## Locating the share of Zr replaced by Sn at which ZrO2 (P4_2/nmc) attains a target band gap

We determine the share of Zr replaced by Sn at which the band gap of ZrO2 (P4_2/nmc) reaches 2.5 eV within 0.2 eV, using mBEEF calculations in VASP. Calculations are available only at the following settings: 0, 25, 50, 75 and 100 %.

Starting at 25 %, the calculation returns 4.3 eV.
The value exceeds the target, and the direction of change is not yet known. A run at 50 % gives 3.8 eV.
The last step moved toward the target but not far enough. The next run, at 100 %, gives 1.5 eV.
From a straight line through the last two runs, the target lies at about 78 %. The run at 75 %, the closest available setting, gives 2.4 eV.
With this result inside the tolerance, the search concludes after four runs.